Goal: an in-plane stress of 5.28 GPa for Ba2ZrTiO6 (Fm-3m), within 0.60 GPa, by adjusting the biaxial strain in the (110) plane. All runs use LDA+U+SOC in the unnamed plane-wave code. Only the following settings can be used for a run: -1.6, -0.8, +0.8 and +1.6 %.

The run at −1.6 % comes first and gives −6.29 GPa.
So far the result has been too low. More stretching needs more tensile stress, which is why I chose −0.8 % for the next run. The result was −3.04 GPa.
A linear estimate from the last two runs puts the target near +1.25 %, so I run at +1.6 %, the closest setting available. It gives 5.50 GPa.
The value is within the tolerance, which completes the search in three runs.